## Selecting crystals that contain oxygen by their band gap

Among 17 crystals that contain oxygen, we searched for one with a band gap of 5.8 eV to within 0.2 eV. Each candidate was calculated in turn with RPBE as implemented in Quantum ESPRESSO 7.5. Structural relaxation was carried out earlier with a separate method, PBEsol.

Each candidate is listed below with its known mean atomic mass.

```
candidate  structure  mean atomic mass (u)
Mg2P2O7         C2/m                  20.2
Ga2AgAuO4      P-6m2                  63.5
BaSrMnWO6       R-3m                  56.0
LiTa2AgO6         R3                  57.3
La2HfCoO6     P4/mmm                  61.1
Li2TaNbO6         R3                  38.4
KH2Br3O           Pc                  42.4
Hf2TiSiO8      I-4m2                  46.7
SiO2        P4_12_12                  20.0
ZrO2        P4_2/nmc                  41.1
ZrHfO4        P2_1/m                  55.6
Y2AgAuO4       P-6m2                  68.3
CoBiO3          P4mm                  63.2
YTaO4           P2/c                  55.6
TiHgB2O6         R-3                  36.6
ZrSiGe2O8         C2                  32.7
TiSi2O6         C222                  22.2
```

For crystals that contain oxygen, earlier results indicate that the band gap is mostly smaller where the mean atomic mass is higher. The choice of candidates follows this trend.

1. For the first candidate, TiHgB2O6, the band gap came out as 2.2 eV.
2. The value was too low. The next candidate, SiO2, has a lower mean atomic mass of 20.0 u, and it gave 5.8 eV.

It is therefore the crystal that was looked for. The search required two runs.